Finding a crystal with a given effective electron mass among crystals of space group R3m that contain phosphorus

Suppose we want a crystal with an effective electron mass of 0.33 mₑ, give or take 0.01 mₑ, among 8 crystals of space group R3m that contain phosphorus. We calculate the effective electron mass of the candidates one by one with PBEsol, using CP2K.

Before starting, it helps to look at the minimum direct gap of the candidates, which earlier calculations have already provided.

| candidate | minimum direct gap (eV) |
|---|---|
| Al4InP5 | 1.93 |
| K4CdAsP | 0.81 |
| Cs4CdAsP | 0.94 |
| GaAlP2 | 1.70 |
| SrSnPCl | 1.21 |
| BaSnPCl | 1.19 |
| GaBAsP | 1.11 |
| KPO3 | 3.21 |

Among crystals of space group R3m that contain phosphorus, earlier results show that the effective electron mass is mostly larger when the minimum direct gap is larger. This guided which candidate we tried. First we calculate KPO3, which gives 0.63 mₑ. This is too high, so we next take a crystal with a smaller minimum direct gap: SrSnPCl, whose minimum direct gap is 1.21 eV. It gives 0.22 mₑ. If the result changes linearly with the minimum direct gap through the last two points, the target lies at about 1.75 eV. We therefore take GaAlP2, whose minimum direct gap of 1.70 eV is the closest left, and get 0.31 mₑ. Drawing a straight line through the last two results, we expect the target near a minimum direct gap of 1.81 eV. The closest remaining candidate is Al4InP5 (1.93 eV), which yields 0.33 mₑ. This crystal fulfils the target of 0.33 mₑ. It is the one we were looking for, found after four runs.